Which of 13 crystals of two elements has a Debye temperature of 948.0 K, within 30.0 K? The Debye temperature is calculated for one candidate at a time with LDA in CP2K.

Each candidate's mean atomic mass, known in advance, is given below.

```
candidate             mean atomic mass (u)
Si5Ge (P3m1)                          35.5
Cs2Te (antifluorite)                 131.1
CdSe (zinc blende)                    95.7
Rb2Te (antifluorite)                  99.5
LaN (rock salt)                       76.5
SnC7 (P-43m)                          25.3
Ni2Sn (P6_3/mmc)                      78.7
Si5C3 (P-43m)                         22.1
NiGe2 (fluorite)                      68.0
In2Te5 (I4/m)                        123.9
CdO (wurtzite)                        64.2
Si3Sn (P3m1)                          50.7
ScN (P6_3/mmc)                        29.5
```

Among crystals of two elements, a higher mean atomic mass has mostly gone with a lower Debye temperature in earlier results. The choice of candidates follows this rule.

For NiGe2, the first candidate, the Debye temperature comes out as 293.8 K. Too low, so the search turns to a lower mean atomic mass, choosing Si5C3 (22.1 u), which gives 933.8 K. This meets the target of 948.0 K within the tolerance, so the crystal is the one looked for.